Which of 11 crystals of space group P-4m2 has a band gap of 1.995 eV, within 0.090 eV? The search answers this by calculating one candidate at a time with PBE in SIESTA. The crystal structures had been relaxed with PBEsol before these calculations.

Each candidate appears below with its known mean atomic mass.

| candidate | mean atomic mass (u) |
|---|---|
| TaAlO4 | 45.3 |
| ZrSiO4 | 30.6 |
| Si5Ge6Pb | 65.3 |
| Nb2CuAuSi4 | 69.8 |
| Co3Ni3Ru2 | 69.4 |
| NbAlO4 | 30.6 |
| TiSi3C4 | 22.5 |
| Zr2HfGeO8 | 46.8 |
| NiPd2RuGe2 | 86.3 |
| TiCo8Mo3 | 67.3 |
| RbVCuN2 | 45.6 |

Within crystals of space group P-4m2, the band gap is mostly smaller where the mean atomic mass is higher. This rule from earlier results directs the search. A first calculation for Zr2HfGeO8 yields a band gap of 1.060 eV. The target is higher than this. A lower mean atomic mass is needed. ZrSiO4, with 30.6 u, yields 1.978 eV. ZrSiO4 meets the target with 1.978 eV. The search took two runs.